**Screening crystals that contain yttrium for a chosen maximum zone-centre phonon frequency without LO shift**

Goal: among 9 crystals that contain yttrium, find one whose maximum zone-centre phonon frequency without LO shift is 605.0 cm⁻¹ within 20.0 cm⁻¹. Calculations use PET-MAD-S 1.6 in UPET, one crystal at a time.

The table lists the mean nearest-neighbour distance of each candidate from earlier calculations.

| candidate | structure | mean nearest-neighbour distance (Å) |
|---|---|---|
| YAl2InN4 | P2/m | 2.14 |
| Y4GaN5 | R3m | 2.17 |
| YAlGaN3 | Imm2 | 2.08 |
| YAl2InN4 | P3m1 | 1.96 |
| Y3Sc2InN6 | P3m1 | 2.35 |
| KYPt2Sb2 | Pmm2 | 2.80 |
| YGa5N6 | P3m1 | 1.97 |
| YSc4InN6 | P2/m | 2.27 |
| LaYPt4Si4 | P4mm | 2.59 |

We use a trend from earlier results for crystals that contain yttrium: where the mean nearest-neighbour distance is larger, the maximum zone-centre phonon frequency without LO shift is mostly lower.

The search begins with LaYPt4Si4. The result is 367.9 cm⁻¹. The value is below the target. We move to a smaller mean nearest-neighbour distance and try YSc4InN6 (2.27 Å), which gives 641.8 cm⁻¹. Fitting a straight line to the last two results points to about 2.31 Å in mean nearest-neighbour distance. Among those left, Y3Sc2InN6 is nearest with 2.35 Å. Its result is 604.5 cm⁻¹. That matches 605.0 cm⁻¹. The search ends after three runs.